The aim is to find, among 8 crystals that contain niobium, one with a formation energy of -0.51 eV/atom, within 0.10 eV/atom. We calculate the formation energy for one candidate at a time with MACE-MPA-0 in MACE. Earlier calculations give the volume per atom of each candidate, listed below.

```
candidate   structure  volume per atom (Å³)
Ta2NbAl6         C222                16.695
Hf2TiNbO8        Cmm2                12.197
TiNbAl3Co3       R-3m                13.612
Zr2HfNbO8        R-3m                11.060
ZrNb2WN4         P3m1                11.051
TiNb3           Fm-3m                18.006
Zr3NbO8         P-4m2                11.511
TaNb2P3          Immm                15.122
```

Since earlier results for crystals that contain niobium show a larger volume per atom mostly going with a higher formation energy, the search follows that pattern when choosing candidates.

The search begins with ZrNb2WN4, at -0.99 eV/atom. The result is below the target, so the next candidate should have a larger volume per atom. Hf2TiNbO8, with 12.197 Å³, comes out at -3.29 eV/atom. With Hf2TiNbO8, the result moved away from the target instead of toward it. The volume per atom isn't all that counts, so we go on with the search. Since that is too low, we pick Ta2NbAl6, whose volume per atom is larger at 16.695 Å³. Its result is -0.19 eV/atom. That is too high, so next comes a crystal with a smaller volume per atom: TaNb2P3, at 15.122 Å³. It gives -0.55 eV/atom. This is the crystal the search was after, found after four runs.